Searching among crystals of space group C2 that contain sulfur for a given mean nearest-neighbour distance

Calculations with r2SCAN+D3(BJ)-ATM, carried out in the unnamed code for one candidate after another, are used to find which of 10 crystals of space group C2 that contain sulfur has a mean nearest-neighbour distance of 2.400 Å within 0.020 Å. For every candidate the mean atomic mass is known in advance. The values are given below.

```
candidate     mean atomic mass (u)
In2Ag2SeS3                    77.6
P4S3O3                        26.8
As4S3O3                       44.4
Ga2Cu2Se3S                    66.9
In2Cu2SeS3                    66.5
Ga2Cu2SeS3                    55.2
Ga4Cu2P2SeS3                  53.6
Li2In2SeS3                    52.3
Ga4Cu2P2Se3S                  61.4
Li3AlGa2S6                    31.6
```

Earlier results for crystals of space group C2 that contain sulfur show that those with a higher mean atomic mass mostly have a larger mean nearest-neighbour distance. This trend guides the choice of candidates.

The search starts with As4S3O3. Its mean nearest-neighbour distance is 1.943 Å. Below the target as it is, this result calls for a crystal with a higher mean atomic mass. The choice falls on In2Ag2SeS3, with 77.6 u, which gives 2.503 Å. Fitting a straight line to the last two results gives about 71.5 u as the mean atomic mass for the target. With 66.9 u, Ga2Cu2Se3S is the nearest candidate left, and it comes out at 2.327 Å. In this case the search yields no crystal that meets the requirement. According to the calculations and the rule that directed the choice of candidates, the mean atomic mass sought lies between 66.9 u and 77.6 u. None of the untried crystals has a value there. The closest of the results, 2.327 Å, was obtained for Ga2Cu2Se3S in the course of three runs.